**Target formation energy in crystals that contain titanium**

Which of 13 crystals that contain titanium has a formation energy within 0.09 eV/atom of -0.39 eV/atom? Candidates are calculated one by one with PBE in VASP 6.6.1.

Earlier calculations provide the mean nearest-neighbour distance of all candidates. They are collected in the table below.

| candidate | mean nearest-neighbour distance (Å) |
|---|---|
| CaTi2PbO6 (Cmcm) | 2.0934 |
| TiTa2NbO8 (Pmmm) | 2.0155 |
| Ti3NbC4 (R-3m) | 2.1808 |
| Ti4ZnGeC2 (P-6m2) | 2.2902 |
| HfTi2Sn3O9 (P4mm) | 2.0074 |
| Y2TiNiO6 (P4/mmm) | 2.0446 |
| HfTiMoN3 (Imm2) | 2.1547 |
| BaTi3Pb2O9 (P3m1) | 2.0216 |
| ZrTiPb2O6 (Fm-3m) | 2.1697 |
| TiIn (WC type) | 3.0128 |
| BaTi2PbO6 (Amm2) | 2.0263 |
| Hf6TiC7 (R-3m) | 2.2979 |
| TiNiGe (P4/nmm) | 2.5067 |

In earlier results for crystals that contain titanium, the mean nearest-neighbour distance and the formation energy mostly rise together: a larger mean nearest-neighbour distance comes with a higher formation energy. This is used to select candidates.

For the first candidate, CaTi2PbO6, the formation energy comes out as -2.72 eV/atom. Since the value is below the target, a crystal with a larger mean nearest-neighbour distance is chosen next. This is TiIn (3.0128 Å), which gives -0.02 eV/atom. The value exceeds the target, so the search moves to a smaller mean nearest-neighbour distance. TiNiGe, at 2.5067 Å, gives -0.63 eV/atom. Result of the search: no match. To meet the target of -0.39 eV/atom, the wanted crystal should have a mean nearest-neighbour distance between 2.5067 Å and 3.0128 Å, judging from the computed values and the rule used to choose candidates. No untried candidate lies in this range. The best result was -0.63 eV/atom, for TiNiGe.